Among 13 point defects in crystals that contain sulfur, the task is to find a crystal whose change in volume per atom is 1.2 % to within 0.2 %. The change in volume per atom is calculated with PBE+D3(BJ), in VASP, candidate by candidate.

Earlier calculations supply the distance to the site's neighbours for the candidates, tabulated here.

| candidate | crystal structure | defect | mean distance to neighbours (Å) |
|---|---|---|---|
| Pt2Se3S | P3m1 | P-doped, cell of 24 atoms | 2.432 |
| VW3S8 | P-6m2 | 11.1% Bi | 2.687 |
| WMoSe2S2 | P-6m2 | Ta-doped, cell of 24 atoms | 2.553 |
| TiSn2Se5S | Cm | Sb-doped, cell of 27 atoms | 2.721 |
| HgS | P3_221 | In-doped, cell of 24 atoms | 2.595 |
| ZrHfNbS6 | Cm | 8.33% P | 2.521 |
| ZrHfTi2S8 | P2/m | 6.25% Cl | 2.613 |
| Sn2SeS3 | P3m1 | Bi-doped, cell of 24 atoms | 3.072 |
| MoTeS | P-3m1 | 25% I, −0.8% biaxial strain in the (0001) plane | 2.842 |
| WMoSeS3 | P3m1 | Ta-doped, cell of 36 atoms | 2.494 |
| Mo4Se7S | P3m1 | 25% Sb | 2.687 |
| ZrHf2S6 | P-3m1 | Cl-doped, cell of 36 atoms | 2.646 |
| TaMoSe2S2 | P-6m2 | Nb-doped, cell of 24 atoms | 2.467 |

Earlier results suggest that, within point defects in crystals that contain sulfur, the change in volume per atom is mostly larger where the distance to the site's neighbours is larger. This informs the next choice.

The search starts with P-doped Pt2Se3S, which gives -0.6 %.

Below target. Next is Ta-doped WMoSe2S2, whose distance to the site's neighbours is larger, at 2.553 Å. It returns 0.7 %.

Drawing a straight line through the last two points gives a distance to the site's neighbours of roughly 2.600 Å. Nearest among the rest is In-doped HgS (2.595 Å), yielding -3.4 %.

Contrary to the rule of thumb, the result for In-doped HgS moves away from the target, so the distance to the site's neighbours is only a rough guide. The search continues. As the value is below the target, MoTeS with 25% I is chosen next for its larger distance to the site's neighbours of 2.842 Å. It yields 1.1 %.

This crystal is the one sought, and the search ends.